For WSi2 (I4/mmm), the question is which pressure brings the change in volume per atom to −3.059 %, within 0.200 %. Runs with r2SCAN in VASP settle it. We are restricted to the settings 4, 8, 12 and 16 GPa, since these are the only ones for which calculations can be run.

Starting at 4 GPa, we find −1.600 %. A value that is too high at the very edge of the range leaves only one side to search. Of the settings on that side, 8 GPa comes next. It gives −3.072 %. This is close enough to the target, and no further run is needed. Exactly −3.059 % would lie, by interpolation between the runs, at about 7.96 GPa.